Band gap across crystals that contain selenium and the search for a target value

Among 9 crystals that contain selenium, I looked for one with a band gap of 0.91 eV to within 0.06 eV. The calculations were done with PBE in VASP, one candidate at a time. The table below lists the formation energy for each candidate, taken from earlier calculations.

| candidate | structure | formation energy (eV/atom) |
|---|---|---|
| Ca2Hg2SeC | P-6 | -0.0948 |
| InAuSeS | R3m | -0.1710 |
| Zr2SeO3 | Pmm2 | -2.7466 |
| Na2Sb2SeO3 | Imm2 | -1.0815 |
| WSnSe5 | I4mm | 0.0804 |
| Y2CdSe4 | spinel | -1.5333 |
| Pb6Te3Se2S | C2/m | -0.4745 |
| Ga2Au2SeS3 | Pm | -0.1660 |
| Na3CaYSe4 | P-43m | -1.2758 |

Among crystals that contain selenium, a higher formation energy has mostly gone with a smaller band gap in earlier results. That helped decide which candidate to try. The first calculation, for WSnSe5, gave 0.00 eV. The result lies below the target. The next candidate was Na2Sb2SeO3, with a lower formation energy of -1.0815 eV/atom, and it gave 1.06 eV. That is too high, so the next candidate has a higher formation energy: Pb6Te3Se2S, with -0.4745 eV/atom. It gave 0.63 eV. The short version is that the search found nothing. Its guiding rule and the values we have so far point to a formation energy between -1.0815 eV/atom and -0.4745 eV/atom for the crystal we are after. Among the candidates still untried, none has a value in that interval. Of everything we computed, Na2Sb2SeO3 was nearest, at 1.06 eV.